Progress report: biaxial strain in the (0001) plane and the minimum direct gap of Ga2AsP (P3m1)

My target is a minimum direct gap of 1.18 eV for Ga2AsP (P3m1), with a tolerance of 0.02 eV. I vary the biaxial strain in the (0001) plane and calculate each setting with rSCAN in GPAW. All structures were relaxed beforehand with PBEsol, and I kept them fixed for the calculations reported here. I can only run calculations at the following settings: 0, +0.8, +1.6 and +2.4 %.

At +2.4 % I get 0.91 eV. First run: extreme setting, value too low. Remaining settings lie on one side. Run at +0.8 % gives 1.17 eV. This result lies within the tolerance, and I ended the search at this point.